We look for a crystal with a density of states near the Fermi level of 2.013 states/eV per atom, give or take 0.100 states/eV per atom, among 15 films that contain cerium. Each candidate is calculated in turn with PBEsol in VASP 6.6.1.

From earlier calculations, the mean nearest-neighbour distance of each candidate is already known. The values are listed below.

```
candidate        crystal structure                    film  mean nearest-neighbour distance (Å)
CeTe(001)                rock salt                   6.2 Å                                3.131
Ce2PTe(001)                      –  12 Å, P at the surface                                2.930
CeHfN2(110)                 P4/mmm                   4.8 Å                                2.230
CeNi2Ge2(100)               I4/mmm                   8.2 Å                                2.434
CeTiS2(11-20)                 R-3m                   5.6 Å                                2.474
LaCeMg2(110)               Heusler                   5.4 Å                                3.168
Ce2NiSi3(11-20)              P-6m2                   4.0 Å                                2.451
CeAgSb2(100)                P4/nmm                   4.4 Å                                2.864
CeZnSbO(100)                P4/nmm                   8.2 Å                                2.417
Ce2SO2(11-20)                P-3m1                   3.9 Å                                2.281
Ce2AsP(11-20)                 R-3m                   4.1 Å                                2.726
Ce2AlFe2Si(100)                  –  8 Å, Al at the surface                                2.426
CePt(110)                     Cmcm                   3.6 Å                                2.709
Ce2TeS(001)                      –  12 Å, S at the surface                                2.924
CeNi2B2C(100)               I4/mmm                   3.6 Å                                1.807
```

Earlier results for films that contain cerium show that those with a larger mean nearest-neighbour distance mostly also have a higher density of states near the Fermi level. We used this to guide the choice of candidates. The search begins with CeNi2Ge2(100). Its density of states near the Fermi level is 1.622 states/eV per atom. The last result falls short, so we go to Ce2NiSi3(11-20), where the mean nearest-neighbour distance is larger (2.451 Å). The calculation gives 1.954 states/eV per atom. This crystal therefore meets the requirement, which completes the search after two runs.